Tuning the mean nearest-neighbour distance of MgGeP2 (I-42d) through the biaxial strain in the (100) plane

To find the biaxial strain in the (100) plane at which MgGeP2 (I-42d) has a mean nearest-neighbour distance of 2.3848 Å, within 0.0010 Å, a series of r2SCAN calculations was run in the unnamed code. Runs can be performed at -2, -1, 0, +1 and +2 %, and at no settings in between.

At -1 %, the first calculation gives a value of 2.3759 Å. At this point the result is too low. It is known that stretching a crystal usually moves its atoms apart. This points the search toward 0 %, where the value is 2.3845 Å. This is within the tolerance of the target, so the search ends here.